Work function of Hf2VSe6 (single layer) as a function of biaxial strain in its plane

Calculations with PBEsol in Quantum ESPRESSO were used to find the biaxial strain in its plane that brings the work function of Hf2VSe6 (single layer) to 5.55 eV within 0.01 eV. Within this data set, the setting takes the values -2.4, -1.2, 0 and +2.4 % only.

A first run was made at 0 %. It gives 5.41 eV. As the value is below the target and its dependence on the setting is not yet known, a further run was made at -1.2 %, yielding 5.35 eV.

Drawing a straight line through the last two points places the target at about +2.8 %. The run at +2.4 %, the nearest available setting, gives 5.55 eV. This value lies within the tolerance of the target, and the search stops here.